### Finding the share of S replaced by Te that gives Li3NbS4 (P-43m) a prescribed lattice parameter a

At what share of S replaced by Te does the lattice parameter a of Li3NbS4 (P-43m) come to 6.509 Å? A result within 0.030 Å is accepted, and each run is made with PBEsol in VASP. The settings at which a calculation may be performed are restricted to 0, 25, 50, 75 and 100 %.

First, the calculation is carried out at 75 %. The result is 6.375 Å. The value falls short of the target, but one run does not show which way to go. A further run at 100 % is made, and 6.512 Å is obtained. Since this lies within the tolerance, no further run is needed. If the results are interpolated, exactly 6.509 Å is expected at about 99.5 %.